# Adjusting the pressure to set the minimum direct gap of AlGa5N6 (Cm)

This section describes a search: at which pressure does the minimum direct gap of AlGa5N6 (Cm) come to 2.15 eV, within 0.01 eV? The calculations were done with PBE, using VASP 6.6.1. We can run the calculation at 0, 2.5, 5 and 7.5 GPa, and at no other setting.

At 0 GPa, the first calculation gives 2.06 eV. Since the first run, at the very edge of the range, fell short of the target, the search could only move one way. The run at 5 GPa followed and returned 2.24 eV. The last two points, joined by a straight line, suggest about 2.5 GPa. We take the nearest available setting, 2.5 GPa, which gives 2.15 eV. This is within the tolerance, so the search ends here.